### Search over pressure for a chosen lattice parameter a of ZnHg6S7 (I-4m2)

At which pressure does the lattice parameter a of ZnHg6S7 (I-4m2) reach 4.0457 Å, within 0.0020 Å? I answer this with LDA calculations in VASP 6.6.1. The available settings are 0, 0.5, 1 and 2 GPa. I cannot run the calculation at any other value.

The first run, at 0 GPa, gives 4.0557 Å. At this point the result was too high. It is known that pressure usually shortens the lattice parameters, so the next run used 1 GPa and gave 4.0356 Å. Drawing a straight line through the last two points, I expect the target at about 0.50 GPa. The run at 0.5 GPa, the nearest setting, gives 4.0456 Å. This result is close enough to the target of 4.0457 Å, and I end the search after three runs.